Problem: at which strain along [100] under uniaxial stress does the density of Ta3W2 (Fmmm) reach 17.869 g/cm³, within 0.009 g/cm³? We answer this with EAM calculations in LAMMPS 22 Jul 2025. Calculations are available only at the following settings: -3, -2, -1 and 0 %.

The first run, at 0 %, gives 17.748 g/cm³. Recall that stretching a crystal usually lowers its density. The value so far being too low, the next run takes -2 %, and the result is 17.867 g/cm³. That value lies close enough to the target of 17.869 g/cm³, and the search stops after two runs.